We looked for the share of Se replaced by S that brings the mean nearest-neighbour distance of MoSe2 (single layer) to 2.4548 Å (tolerance 0.0070 Å), calculating with PBE in VASP. The settings open to us are limited to 0, 16.7, 50, 83.3 and 100 %.

A first calculation at 16.7 % yields 2.4840 Å. Too high, but a single run gives no direction, so we added a run at 0 %. It gives 2.5430 Å. The result moved away from the target, so the next run is at 50 %, in the opposite direction, giving 2.4533 Å. That falls within the tolerance, which ends the search after three runs. Between the runs, an exact 2.4548 Å corresponds to roughly 48.4 %.